The task is to set the isotropic strain so that the volume per atom of LiF (rock salt) is 8.56 Å³, give or take 0.05 Å³. We use PBE calculations in the unnamed code. The runs are limited to -3, -2.5, -2, -1.5, -1, -0.5, 0, +0.5, +1, +1.5, +2, +2.5 and +3 %.

At −1 %, the first run gives 8.17 Å³. The result was too low, so the setting had to change. From physics, a stretched lattice has more volume per atom. This points to −0.5 %, which gave 8.29 Å³. We draw a straight line through the last two results. It meets the target at about +0.63 %. So we run at +0.5 %, the closest available setting, and get 8.54 Å³. This is within the tolerance of the target, so the search ends.